## The maximum atomic spin moment of crystals of space group P-3m1 that contain sulfur and the choice of a candidate

This search covers 9 crystals of space group P-3m1 that contain sulfur. The target is a maximum atomic spin moment of 1.08 μB, within 0.02 μB, calculated with PBE+D3(BJ) in the unnamed plane-wave code for one candidate at a time.

Values of volume per atom from prior calculations are available for all candidates:

| candidate | volume per atom (Å³) |
|---|---|
| VMoS4 | 16.870 |
| VSnS4 | 19.652 |
| VSn2S6 | 20.622 |
| V2Se3S | 18.536 |
| ZrVS4 | 19.039 |
| ZrHf2VS8 | 20.397 |
| VWS4 | 16.945 |
| VReS4 | 16.404 |
| VSeS | 17.933 |

Earlier results for crystals of space group P-3m1 that contain sulfur show that those with a larger volume per atom mostly have a larger maximum atomic spin moment. This guides the choice of candidates. Starting with VMoS4, the result is 0.62 μB. Since the result is too low, VSnS4 is chosen next for its larger volume per atom of 19.652 Å³. The result is 1.02 μB. A linear estimate places the target at a volume per atom of about 20.069 Å³. Among the remaining candidates, ZrHf2VS8 is nearest with 20.397 Å³, and its result is 1.07 μB. The crystal therefore meets the requirement, and the search stops after three runs.